## Strain normal to the plane of ZnHgSe2 (R3m) as a function of biaxial strain in the (0001) plane

At which biaxial strain in the (0001) plane does ZnHgSe2 (R3m) reach a strain normal to the plane of −1.417 %, within 0.200 %? This is determined by calculations with Stillinger-Weber in LAMMPS. No runs are provided outside the set -2, -1, +1 and +2 %.

Starting value: −1.849 % at +2 %. −1 % is chosen next. The value so far is too low, and a crystal that is stretched in a plane usually gets thinner across it. The run with −1 % gives 0.915 %. Since the target is bracketed by −1 % and +2 %, +1 % is tried next. It gives −0.917 %. The search ends without a match. The target −1.417 % lies between the results for the adjacent settings +1 % and +2 %, and both are outside the tolerance. +2 % comes closest (−1.849 %). A straight line between the two results gives about +1.5 %.